For Al2GaInO6 (R3), the band gap depends on the biaxial strain in the (0001) plane. The aim is a band gap of 3.099 eV, within 0.020 eV. We calculate it with PBEsol in Quantum ESPRESSO 7.5. Calculations are available only at the following settings: -1.5, -0.75, 0, +0.75 and +1.5 %.

The search starts at 0 %, which gives 3.212 eV. The value is too high, but one run gives no direction. A further run at +0.75 % is needed. It yields 3.109 eV. The target of 3.099 eV is thus met. The search required two runs.